This search looked for a crystal among 12 crystals of space group R-3m whose volume per atom came to 19.9 Å³ within 0.4 Å³, calculating each candidate in turn with PBE in VASP. The known values of mean atomic mass for the candidates were:

\begin{tabular}{lr}
\hline
candidate & mean atomic mass (u) \\
\hline
CrGa5Fe4Co10 & 61 \\
Al4CoNiRu2 & 53 \\
AlIn4N5 & 56 \\
Sm2Ga2Co15 & 70 \\
Li2Al4NiPt & 47 \\
Al2In2CoAu & 90 \\
In2TeC & 92 \\
LaCr12C6 & 44 \\
ZrGeN2 & 48 \\
Ta3Nb2Ru3 & 129 \\
ZrV2Cu9 & 64 \\
MoSn3S8 & 59 \\
\hline
\end{tabular}

In earlier results for crystals of space group R-3m, those with a higher mean atomic mass had mostly shown a larger volume per atom. The candidates were selected on this basis. First, Al4CoNiRu2 was calculated, giving 12.7 Å³. The value lay below the target. In2TeC, with a higher mean atomic mass of 92 u, was calculated next and gave 20.9 Å³. A linear estimate from the last two results placed the target near a mean atomic mass of 87 u. The closest remaining candidate was Al2In2CoAu, at 90 u, which gave 20.0 Å³. The result matched the target of 19.9 Å³ within the tolerance, so this crystal was the one sought.